### Biaxial strain in the (0001) plane and the in-plane stress of WMoS4 (P-6m2)

For WMoS4 (P-6m2), the question is which biaxial strain in the (0001) plane gives an in-plane stress of −6.18 GPa within 0.60 GPa. Each run is a PET-MAD-S 1.6+D3(BJ) calculation in UPET 0.3.1. The entries for this crystal cover -2, -1, +1 and +2 % and no other settings.

The first run, at −1 %, gives −3.26 GPa. The value so far is too high. Since more stretching needs more tensile stress, the next run uses −2 %, which gives −6.39 GPa. This value is close enough to −6.18 GPa, so no further runs are needed. Total: two runs. Interpolation between the runs puts the exact value of −6.18 GPa at about −1.93 %.